Finding the strain along [010] under uniaxial stress that sets the minimum optical phonon frequency of Nb2O5 (Pbam)

For Nb2O5 (Pbam), the strain along [010] under uniaxial stress is changed until the minimum optical phonon frequency is 37.06 cm⁻¹, within 0.40 cm⁻¹. All runs are done with r2SCAN in the unnamed code. Only the values -0.5, 0, +0.5 and +1 % can be sampled in the calculations.

The first run, at 0 %, gives 39.90 cm⁻¹.

This is too high. One run does not show which way to go, so a second run is made at +0.5 %. It gives 37.13 cm⁻¹. The value is within the tolerance. No further runs are needed. The search took two runs.